# Finding the pressure that gives Mg2Si (antifluorite) a chosen volume per atom

We look for the pressure that brings the volume per atom of Mg2Si (antifluorite) to 20.518 Å³ within 0.070 Å³, using PBEsol in GPAW. Runs are possible at 0, 1.5, 3 and 4.5 GPa, and at no other setting.

We start at 0 GPa and obtain 21.058 Å³. The current result is too high. We use the fact that pressure lowers the volume per atom and choose 3 GPa as the next setting. This run gives 20.071 Å³. The linear estimate from the last two runs points to about 1.6 GPa. We run at 1.5 GPa, the closest available setting, and obtain 20.535 Å³. We accept this result, since it falls within the tolerance around the target 20.518 Å³. The search ends after three runs.